Among 12 crystals that contain chlorine, which has an effective hole mass of 2.343 mₑ? We accept a deviation of 0.080 mₑ. The effective hole mass comes from mBJ calculations in VASP, one candidate at a time. Before these calculations, each structure was relaxed with r2SCAN. We already know the minimum direct gaps from earlier calculations. They are:

| candidate | structure | minimum direct gap (eV) |
|---|---|---|
| Cs2LiScCl6 | R-3m | 4.63 |
| CaMgNCl | I-4m2 | 2.70 |
| Ga4Cl7 | R-3m | 3.70 |
| Rb2AgBiCl6 | Fm-3m | 3.52 |
| Ca2Cl2O | Cmmm | 5.07 |
| Tl2SnCl6 | Fm-3m | 3.56 |
| CsZnCl3 | cubic perovskite | 3.87 |
| Cs2LiInCl6 | R-3m | 4.78 |
| K3Sb2Cl9 | P321 | 3.20 |
| Tl2AgBiCl6 | Fm-3m | 3.48 |
| Cs2AgBiCl6 | Fm-3m | 3.50 |
| Cs2LiLuCl6 | R-3m | 6.80 |

For crystals that contain chlorine, earlier results show that a larger minimum direct gap mostly goes with a larger effective hole mass. This guides the choice.

We start with Rb2AgBiCl6, which gives 0.485 mₑ.

Since the value is too low, the next candidate has a larger minimum direct gap. That is Cs2LiInCl6, with 4.78 eV. Its result is 2.215 mₑ.

A linear estimate from the last two points gives a minimum direct gap of about 4.87 eV. Of those left, Ca2Cl2O comes nearest, with 5.07 eV. It gives 2.304 mₑ.

That matches the target of 2.343 mₑ. The search ends here.